At which pressure does the band gap of BaGe3SnO9 (P-6c2) reach 3.17 eV, within 0.03 eV? Calculations with PBEsol in Quantum ESPRESSO are used to answer this. Calculations are available at 0, 4, 8 and 16 GPa and at no other settings.

The first run, at 16 GPa, gives 3.57 eV. Too high a value from the first run, made at the end of the available range, leaves only one direction open. The next run therefore uses 8 GPa and gives 3.34 eV. The last step went in the right direction but not far enough, so the next run goes further, to 4 GPa. It gives 3.17 eV. With 3.17 eV at 4 GPa, the target of 3.17 eV is reached within the tolerance. The search took three runs.